Goal: find one of 12 crystals of two elements with a c-axis phonon-limited resistivity at 300 K of 53.89 μΩ cm, within 1.00 μΩ cm. Candidates are calculated one by one with PBEsol in the unnamed code.

Below is the Drude plasma energy for each candidate. These values come from earlier calculations.

```
candidate  structure  Drude plasma energy (eV)
VSb2          I4/mcm                      3.23
Nb3Cu2        I4/mmm                      5.09
Ta2C       CdI2 type                      3.59
Pt3W          I4/mmm                      5.10
TiCu2         P6/mmm                      5.14
AgPt            R-3m                      7.00
CuO         P4_2/mmc                      3.72
CaSi2       I4_1/amd                      4.03
TiCd          P4/nmm                      4.34
WB2             R-3m                      6.74
TiCu          P4/nmm                      4.46
AlCu         WC type                      6.20
```

For crystals of two elements, earlier results link the two properties. Those with a higher Drude plasma energy mostly have a lower c-axis phonon-limited resistivity at 300 K. The next candidate is chosen on this basis.

The first candidate is AgPt. Its c-axis phonon-limited resistivity at 300 K comes out as 3.69 μΩ cm. The result is below the target. Next is VSb2, whose Drude plasma energy is lower, at 3.23 eV. It gives 53.21 μΩ cm. The search is complete. This is the crystal it was looking for.